Our target is a uniaxial stress of -1.421 GPa for TaNbRu6 (P4/mmm), within 0.300 GPa, and the setting to vary is the strain along [100] under uniaxial stress. Each run is a PET-OMat-S calculation in UPET. Any answer has to come from a short list, since runs are available at -1.5, -0.75, +0.75 and +1.5 % and nowhere in between.

We begin at -1.5 %, which yields -3.038 GPa. So far the value is too low. Since more stretching needs more tensile stress, the next setting to try is -0.75 %, which gives -1.514 GPa. That is within the tolerance, so the search stops here.